Looking among crystals with the zinc-blende structure for a set lattice parameter a

A lattice parameter a of 4.56 Å, to within 0.07 Å, is wanted from among 9 crystals with the zinc-blende structure. The lattice parameter a is worked out in SevenNet with SevenNet-0+D3(BJ), one crystal at a time.

Known in advance for every candidate is its mean atomic mass, given here.

| candidate | mean atomic mass (u) |
|---|---|
| HgO | 108 |
| BeO | 13 |
| HgS | 116 |
| GaSb | 96 |
| HgSe | 140 |
| CdO | 64 |
| HgTe | 164 |
| CuCl | 49 |
| GaN | 42 |

Earlier results for crystals with the zinc-blende structure show that those with a higher mean atomic mass mostly have a larger lattice parameter a. This guides the choice here, though the rule is drawn from crystals with the zinc-blende structure only. Starting with GaSb, the result is 6.13 Å. Too high. The next candidate should have a lower mean atomic mass, so BeO (13 u) is tried. It gives 3.80 Å. On a linear estimate the target needs a mean atomic mass of about 40 u. Among the remaining candidates, GaN is closest at 42 u. Its result is 4.52 Å. This is the crystal in question, and the search ends.